For Na6BrCl5 (Cmmm), we look for the biaxial strain in the (010) plane that gives a band gap of 6.809 eV (within 0.004 eV). Calculations with PBE0@PBE in GPAW will tell us. The structures used here were not relaxed with the same method. They had been relaxed with PBE first. Our choice is limited to -1.5, -1, -0.5 and 0 %. Any other setting is outside what we can compute.

Our starting point is −1.5 %. There the value is 6.896 eV. We started at the extreme setting. The value was too high. So we can only move in one direction, and −1 % comes next. It gives 6.870 eV. A linear estimate from the last two runs puts the target near +0.17 %. We take the closest setting we have, 0 %. The result is 6.810 eV. This is within the tolerance, and the search ends. In total we made three runs.